## Screening crystals that contain boron by volume per atom

The task is to find which of 9 crystals that contain boron has a volume per atom of 21.66 Å³, within 0.50 Å³. We calculate the volume per atom for one candidate at a time with rev-vdW-DF2 in VASP.

Before starting, here is the mean atomic mass of every candidate, taken as known.

| candidate | structure | mean atomic mass (u) |
|---|---|---|
| ScB2N3 | P3m1 | 18.1 |
| B6SbN5 | P-62m | 21.4 |
| NiBN2 | P-6m2 | 24.4 |
| B2AsN | C2/m | 27.6 |
| AlB3N4 | Pm | 14.4 |
| InBSbAs | R3m | 80.6 |
| GaInBN3 | Cmcm | 39.6 |
| Ga2B3SbAs6 | P3m1 | 61.9 |
| InB4Sb5 | R3m | 76.7 |

Within crystals that contain boron, earlier results link the two properties. Crystals with a higher mean atomic mass mostly have a larger volume per atom, and we pick the next candidate with this in mind. First we calculate Ga2B3SbAs6 and get 17.70 Å³. The value is below the target, so we go to a higher mean atomic mass. InBSbAs, with 80.6 u, gives 21.56 Å³. This crystal meets the target of 21.66 Å³ within the tolerance, so we stop after two runs.